Target: a minimum direct gap of 4.5 eV, within 0.1 eV. Candidates: 13 crystals of three elements. Each is calculated in turn with HSEsol in VASP. Geometries were not relaxed here. They were taken from a relaxation with r2SCAN+rVV10. Known mean atomic mass for each candidate:

| candidate | structure | mean atomic mass (u) |
|---|---|---|
| Pb2TeSe | Pmn2_1 | 155 |
| CdGeO2 | P4/nmm | 54 |
| InB2N3 | Fmm2 | 30 |
| SnSb2Te4 | R-3m | 125 |
| HfPtS4 | P2/m | 84 |
| CdSnO2 | P4/nmm | 66 |
| HfPtSe4 | C2/m | 115 |
| PbIF | P4/nmm | 118 |
| NiPS3 | C2/m | 37 |
| GeSb2S4 | R3m | 63 |
| ZnSnO2 | P4mm | 54 |
| GeBi2Te4 | R3m | 143 |
| GaBN2 | Aem2 | 27 |

For crystals of three elements, earlier results indicate that the minimum direct gap is mostly smaller where the mean atomic mass is higher. The search uses this to decide which candidate to try. Starting with GeBi2Te4 gives a minimum direct gap of 0.5 eV. Below the target. A lower mean atomic mass is needed, so InB2N3 comes next, with 30 u. Its result is 4.1 eV. This is too low. The next candidate is GaBN2, whose mean atomic mass is lower, at 27 u. It gives 4.5 eV. That matches 4.5 eV. Search done after three runs.